## Target volume per atom of GaIn2Sb2As (Imm2): search over biaxial strain in the (010) plane

Calculations with r2SCAN in VASP 6.6.1 were used to determine the biaxial strain in the (010) plane at which the volume per atom of GaIn2Sb2As (Imm2) reaches 32.10 Å³, within 0.10 Å³. No settings other than 0, +1.2, +2.4 and +3.6 % were considered in the calculations.

A first run is made at 0 %. It gives 30.74 Å³. The next run used +1.2 %, which gave 31.26 Å³. This setting was chosen on the side indicated by physics, since stretching a crystal usually gives it more volume and the preceding value was too low. A linear estimate through the last two results gives about +3.1 %. The closest available setting, +3.6 %, is used next and yields 32.36 Å³. With the target between the values at +1.2 % and +3.6 %, +2.4 % is chosen next, giving 31.79 Å³. The closest result, 32.36 Å³, was obtained with +3.6 %, but it lies outside the tolerance, as does the result for the other neighbouring setting. Of the two settings, +2.4 % and +3.6 %, neither reaches 32.10 Å³, which lies between their results. Linear interpolation gives about +3.1 %.